The question is this. At which strain along [100] under uniaxial stress does the uniaxial stress of GaAl3As4 (Amm2) reach 0.61 GPa, within 0.07 GPa? We answer it with calculations using CHGNet 0.3.0 in the chgnet package. Runs can only be made at -3, -1.5, +1.5 and +3 %.

The search begins at −1.5 %, and this run gives −0.44 GPa.

Here the result is too low. Since more stretching needs more tensile stress, we can tell where to look rather than guess. The next run uses +3 %, and it yields 0.61 GPa.

We are now within the tolerance, and the search is complete.